# Tuning the minimum direct gap of GaN (wurtzite) by varying the biaxial strain in the (10-10) plane

At what biaxial strain in the (10-10) plane does the minimum direct gap of GaN (wurtzite) reach 2.943 eV, to within 0.030 eV? We answer this with calculations using GLLB-SC in GPAW. The crystal structures had been relaxed with r2SCAN before these calculations were carried out. The set of available settings is limited to -2, -1, 0, +1 and +2 %.

Starting at 0 %, we obtain 3.163 eV. That value is too high, but a single run does not show in which direction to move. A second run at +2 % gives 2.715 eV. A straight line through the last two runs reaches the target at about +1.0 %. The nearest available setting is +1 %, which gives 2.935 eV. As this falls within the tolerance, we stop the search, having made three runs in total.

The table below lists every run described above, in the order in which they were carried out.

| strain (%) | minimum direct gap (eV) |
|---|---|
| 0 | 3.163 |
| 2 | 2.715 |
| 1 | 2.935 |